This search looks for a crystal among 12 crystals of four elements whose effective electron mass comes to 0.123 mₑ, to within 0.020 mₑ. Each is calculated in turn with PBE in GPAW. Before this step, each structure was relaxed with PBEsol.

Earlier calculations supply minimum direct gap for all candidates, listed below.

```
candidate    structure  minimum direct gap (eV)
MgCd3Se2S2        Cmm2                      1.3
HgPb3SeS3           Pm                      1.2
Na2TaNbO6           R3                      2.7
Sr2ZrSnO6         P4/m                      3.9
BaLiGaP2         I-4m2                      0.5
SrTi2PbO6         Imm2                      2.2
Zn5HgTe4Se2       P3m1                      0.4
ScAlIn2As4        P3m1                      0.6
HfGeSn2O8         Pmmm                      1.1
MgZn2CdS4           Pm                      2.0
Ga3B3AsN5           Cm                      0.7
InCd2AgS4       Pmn2_1                      0.8
```

Guide for the selection: in earlier results for crystals of four elements, minimum direct gaps and effective electron masses mostly rise together.

Starting point Sr2ZrSnO6, result 0.450 mₑ.

The result is above target, so SrTi2PbO6, with a smaller minimum direct gap of 2.2 eV, is next. It gives 0.702 mₑ.

SrTi2PbO6 moves away from the target despite its minimum direct gap. The rule of thumb is only rough. Result too high. Next candidate Zn5HgTe4Se2, minimum direct gap 0.4 eV, smaller than before. Result 0.064 mₑ.

Line through the last two results: minimum direct gap ≈ 0.6 eV. Nearest candidate left is ScAlIn2As4 at 0.6 eV. It gives 0.083 mₑ.

The result is below target, so InCd2AgS4, with a larger minimum direct gap of 0.8 eV, is next. It gives 0.110 mₑ.

Match found after five runs: this is the crystal that was sought.